## Selection from films that contain oxygen by ionisation energy

For 15 films that contain oxygen, the aim was to find one with an ionisation energy of 6.472 eV, within 0.090 eV. The ionisation energy was obtained one candidate at a time, with PBEsol in VASP. The mean nearest-neighbour distance of each candidate is known from earlier calculations and is listed below.

\begin{tabular}{lrrr}
\hline
candidate & crystal structure & film & mean nearest-neighbour distance (Å) \\
\hline
AlCuO2(100) & Pna2\_1 & 7.8 Å & 1.7653 \\
ZrHfO4(010) & Pc & 10.1 Å & 2.0518 \\
TaNO(110) & C2/m & 11.1 Å & 1.9082 \\
HfGeO4(100) & I-4m2 & 7.7 Å & 1.8660 \\
Al2Ga2SiO8(001) & C2/m & 14.9 Å & 1.8003 \\
ScAlO3(001) & Pnma & 7.4 Å & 1.9106 \\
V2CdO6(010) & C2/m & 5.4 Å & 1.7416 \\
Bi2SO2(100) & I4/mmm & 3.8 Å & 2.2510 \\
YCuSO(11-20) & R3m & 9.5 Å & 2.1481 \\
BeO(11-20) & wurtzite & 8.1 Å & 1.5869 \\
MgZn5O6(100) & C2 & 14.5 Å & 1.9399 \\
PbO2(001) & rutile & 5.1 Å & 2.0513 \\
ZrTiO4(001) & C2/m & 14.4 Å & 1.9229 \\
LaAlO3(11-20) & R-3c & 10.7 Å & 1.9683 \\
InAgO2(11-20) & R-3m & 6.6 Å & 2.0578 \\
\hline
\end{tabular}

The candidates were chosen with the help of earlier results for films that contain oxygen, in which a larger mean nearest-neighbour distance mostly goes together with a lower ionisation energy.

The first candidate taken was V2CdO6(010), and its ionisation energy came out as 7.606 eV.

Too high a result was obtained, and the next candidate, MgZn5O6(100), was picked for its larger mean nearest-neighbour distance of 1.9399 Å. Its result is 6.127 eV.

From a straight line through the last two results, a mean nearest-neighbour distance of about 1.8936 Å would be needed. TaNO(110), with 1.9082 Å, is the closest of those left and gave 6.483 eV.

The target of 6.472 eV is met within the tolerance, so this crystal is the one that was sought.